This search asks which biaxial strain in the (001) plane gives CuBS2 (I-42d) a mean nearest-neighbour distance of 2.0182 Å, to within 0.0004 Å. Each step is a PBEsol calculation in Quantum ESPRESSO 7.5. We can compute the crystal only at -0.5, 0, +0.5 and +1 %.

A first calculation at 0 % yields 2.0128 Å. The current value is too low. It is known that stretching a crystal usually moves its atoms apart, so the search shifts to +1 % and finds 2.0183 Å. This one is within the tolerance, and the search finishes. If we interpolate between the runs, the setting for exactly 2.0182 Å is about +0.982 %.